**HgPbTe2 (R-3m): pressure needed for a given lattice parameter c**

For HgPbTe2 (R-3m), the question is which pressure gives a lattice parameter c of 21.3673 Å within 0.0600 Å. Each run is a PBE calculation in VASP 6.6.1. The entries for this crystal cover 0, 1, 2 and 4 GPa and no other settings.

Starting at 0 GPa, the run gives 21.8326 Å. The value so far is too high. Since pressure usually shortens the lattice parameters, the next run uses 1 GPa, which gives 21.6558 Å. The last two results, joined by a straight line, point to about 2.6 GPa. At 2 GPa, the nearest setting, the result is 21.4971 Å. Continuing in the same direction, the run at 4 GPa gives 21.2201 Å. No available setting meets the target. The neighbouring settings 2 GPa and 4 GPa bracket 21.3673 Å, yet both results fall outside the tolerance. Setting 2 GPa comes closest with 21.4971 Å, and linear interpolation places the target near 2.9 GPa.